This memo describes a search among 10 crystals of space group Pm that contain nitrogen for one with a formation energy of -0.352 eV/atom, within 0.050 eV/atom. Candidates are calculated one by one with PBE in VASP.

Earlier calculations provide the volume per atom for each candidate. These values are given in the following table.

| candidate | volume per atom (Å³) |
|---|---|
| Nb3Al2GaN8 | 13.974 |
| Nb4CN3 | 12.018 |
| ZrHf3Ti2N6 | 11.130 |
| Al2Ga2AsP2N | 18.987 |
| AlIn2AsN4 | 14.638 |
| Zr3TiNb2N6 | 11.294 |
| Si3P2N2 | 13.686 |
| AlGaPN | 15.731 |
| Al3GaIn4N8 | 13.353 |
| GaAlN2 | 11.193 |

For crystals of space group Pm that contain nitrogen, earlier results indicate that the formation energy is mostly higher where the volume per atom is larger. This trend is used to select the next candidate.

The first candidate is AlGaPN, whose formation energy comes out as -0.432 eV/atom.

To raise the result, the next crystal has a larger volume per atom: Al2Ga2AsP2N, at 18.987 Å³. Its calculation gives -0.347 eV/atom.

This crystal matches the target of -0.352 eV/atom within the tolerance. The search ends after two runs.